We look for the strain along [100] under uniaxial stress that brings the maximum zone-centre phonon frequency without LO shift of Si3SnC4 (Amm2) to 808.1 cm⁻¹, with a tolerance of 0.4 cm⁻¹. Each run uses SevenNet-l3i5 in SevenNet. For this task, you pick your runs from -1.6, -0.8, 0, +0.8 and +1.6 % and from nothing else.

Run one uses -1.6 % and returns 810.3 cm⁻¹. The first value is too high, and the setting behind it already lies at the edge of the range. The remaining candidates all lie on one side, and -0.8 % comes next. It yields 808.1 cm⁻¹. That meets the target within the tolerance. The search ends here, after two runs.